At what biaxial strain in the (0001) plane does the band gap of WMoSeS3 (P3m1) come to 0.550 eV (within 0.020 eV)? To find out, we ran rev-vdW-DF2 calculations in CP2K 2026.2. Before these calculations, all structures were relaxed with PBE+D3(BJ). The available settings are -2, -1, 0, +1 and +2 %, and no others can be run.

Our first run is at 0 %, with a result of 0.753 eV. The value is too high, but one run does not show the direction. We try +1 % next and get 0.557 eV. With that, the result is inside the tolerance and no further runs are needed.